Among 9 crystals with the fluorite structure, which has a maximum zone-centre phonon frequency without LO shift of 336.1 cm⁻¹, within 6.0 cm⁻¹? To find out, we calculated the maximum zone-centre phonon frequency without LO shift of one candidate at a time with AM05 in VASP. Below, the candidates are listed together with their mean nearest-neighbour distance from earlier calculations.

| candidate | mean nearest-neighbour distance (Å) |
|---|---|
| CoSi2 | 2.30 |
| CaF2 | 2.36 |
| TiSi2 | 2.54 |
| LuBr2 | 2.95 |
| LuH2 | 2.15 |
| NiSi2 | 2.33 |
| CaCl2 | 2.89 |
| RuSi2 | 2.44 |
| SrF2 | 2.51 |

In earlier results for crystals with the fluorite structure, the mean nearest-neighbour distance and the maximum zone-centre phonon frequency without LO shift mostly move in opposite directions, so that a larger mean nearest-neighbour distance goes with a lower maximum zone-centre phonon frequency without LO shift. We use this to pick candidates.

The search begins with CoSi2. Its maximum zone-centre phonon frequency without LO shift is 349.6 cm⁻¹. This is too high, so the next candidate should have a larger mean nearest-neighbour distance. We chose NiSi2, with a mean nearest-neighbour distance of 2.33 Å, which gives 336.3 cm⁻¹. That matches the target of 336.1 cm⁻¹, so this is the crystal sought, found after two runs.